### Screening films that contain indium for a target value of the ionisation energy

From 9 films that contain indium, a crystal is to be identified whose ionisation energy is 5.220 eV, within 0.100 eV. The ionisation energy is obtained one candidate at a time from HSE06 calculations in VASP. Prior to the calculations, each crystal structure had been relaxed with PBEsol.

For each candidate, the band gap has already been calculated. The values are as follows.

```
candidate        crystal structure    film  band gap (eV)
In3As2P(100)                  Imm2   8.5 Å            1.7
ScAl2InO6(010)              P2_1/c   5.1 Å            3.7
AlInAs2(11-20)                 R3m   8.3 Å            1.8
YSc2InN4(100)                I-4m2  11.6 Å            2.0
Al3In2P5(11-20)                R3m   8.0 Å            2.0
In2O3(0001)                   R-3c   7.2 Å            3.1
Ga2InSb3(11-20)               P3m1   8.8 Å            1.2
InTlTe2(101)                I4/mcm   5.4 Å            1.5
InS(001)                      Pnnm   3.9 Å            2.2
```

Earlier results for films that contain indium show that those with a larger band gap mostly have a higher ionisation energy. This guides the choice of candidates.

The first candidate is InS(001), whose ionisation energy comes out as 5.934 eV. The result lies above the target. The next choice is therefore In3As2P(100), whose band gap of 1.7 eV is smaller. Its result is 5.402 eV. The last two results, joined by a straight line, point to a band gap of about 1.5 eV. The nearest candidate left is InTlTe2(101) (1.5 eV), which gives 5.257 eV. The result matches the target of 5.220 eV within the tolerance, so this crystal is the one looked for, found after three runs.